# Finding the pressure that gives Si9Ge (Cm) the wanted lattice parameter c

To find out at which pressure the lattice parameter c of Si9Ge (Cm) equals 9.44 Å within 0.01 Å, a series of Tersoff runs was made in LAMMPS. The available runs cover 0, 1.5, 3 and 6 GPa, and nothing in between or beyond.

We start at 6 GPa, which gives 9.27 Å.

So far the result is too low. We know that pressure usually shortens the lattice parameters, so the search moves to 1.5 GPa. That run gives 9.40 Å.

Drawing a straight line through the last two results puts the target near 0.1 GPa. The nearest setting we can use is 0 GPa, with a result of 9.44 Å.

It is within the tolerance, so the search is done after three runs.